Which of these 12 films that contain lead has an electron affinity of 3.79 eV, within 0.08 eV? We find out by calculating electron affinity for one candidate after another with PBE in GPAW. The atomic positions and cells were relaxed with PBEsol first. For each candidate, the band gap is already known from earlier calculations, as shown in the table.

| candidate | crystal structure | film | band gap (eV) |
|---|---|---|---|
| PbTe(110) | rock salt | 9.1 Å | 0.92 |
| PbS(110) | rock salt | 12.5 Å | 1.01 |
| SnPb3Te2Se2(100) | C2/m | 14.4 Å | 0.32 |
| BaPbS2(11-20) | R-3m | 4.3 Å | 2.57 |
| PbSe(001) | rock salt | 15.3 Å | 0.61 |
| CaPbF4(010) | P2_1/m | 7.5 Å | 4.71 |
| SnPbTe2(11-20) | R-3m | 9.0 Å | 0.63 |
| SnPbTeSe(11-20) | R3m | 6.6 Å | 0.36 |
| Sn2PbTe2Se(11-20) | P3m1 | 6.6 Å | 0.44 |
| Pb2SeS(11-20) | P3m1 | 5.0 Å | 1.73 |
| PbSnS2(10-10) | R-3m | 8.3 Å | 0.46 |
| ZnPbS2(010) | Cm | 3.7 Å | 2.56 |

For films that contain lead, a larger band gap has mostly gone with a smaller electron affinity in earlier results, so that's a useful guide here. The first candidate is PbTe(110), which gives 3.59 eV. Since the result is below the target, we pick PbSe(001) with its smaller band gap of 0.61 eV. That gives 3.74 eV. So this is the crystal we were looking for.